Which of 16 crystals of space group Immm has a longitudinal speed of sound of 4.0 km/s, within 0.2 km/s? To find out, we calculate the longitudinal speed of sound with PBEsol in VASP, one candidate at a time. Earlier calculations already give the mean nearest-neighbour distance of each candidate, as listed below.

\begin{tabular}{lr}
\hline
candidate & mean nearest-neighbour distance (Å) \\
\hline
Mg5Se4S & 2.672 \\
Pb3SeS2 & 2.956 \\
HfTi2N3 & 2.126 \\
TiTa2C3 & 2.187 \\
WMo3Si8 & 2.586 \\
Li9Bi2Sb & 2.834 \\
Mg2NiO3 & 2.082 \\
ZrTi2C3 & 2.178 \\
Hf3SiO8 & 1.909 \\
Sc4InN5 & 2.223 \\
PdW2B2 & 2.070 \\
HfSi3O8 & 1.808 \\
K2MgO2 & 2.264 \\
HfSiSn2O8 & 1.910 \\
W3GeO8 & 1.927 \\
Hf2GeSnO8 & 1.973 \\
\hline
\end{tabular}

Previous results give us a rule of thumb for crystals of space group Immm. When their mean nearest-neighbour distance is larger, their longitudinal speed of sound is mostly lower, and this guides the choice.

We start with Pb3SeS2, which comes out at 3.5 km/s. That falls short of the target, which points to a smaller mean nearest-neighbour distance. The choice is Li9Bi2Sb, with a mean nearest-neighbour distance of 2.834 Å, and it comes out at 3.7 km/s. Drawing a straight line through the last two points suggests a mean nearest-neighbour distance of roughly 2.651 Å. The nearest remaining candidate is Mg5Se4S (2.672 Å), which gives 5.7 km/s. Here the search runs out of options. The results and the rule behind the search agree that the mean nearest-neighbour distance should lie between 2.672 Å and 2.834 Å, and no candidate we have not yet tried comes within those bounds. For comparison, Li9Bi2Sb got closest, at 3.7 km/s.